We look for the biaxial strain in the (010) plane at which MgSiN2 (Pna2_1) has a mean nearest-neighbour distance of 1.8454 Å. A difference of 0.0009 Å is allowed. The runs use MACE-MPA-0 in MACE 0.3.16. The choice is limited to -1, 0, +1 and +2 %. A run at a setting in between is not possible.

We start at +2 %. The result is 1.8471 Å.

From physics we know that stretching a crystal usually moves its atoms apart. The current value is too high, so we move to +1 %. The result is 1.8424 Å. So none of the available settings works. The results for the neighbours +1 % and +2 % enclose 1.8454 Å, yet both lie outside the tolerance. The nearer one is +2 %, with 1.8471 Å. A straight line through both results reaches 1.8454 Å near +1.6 %.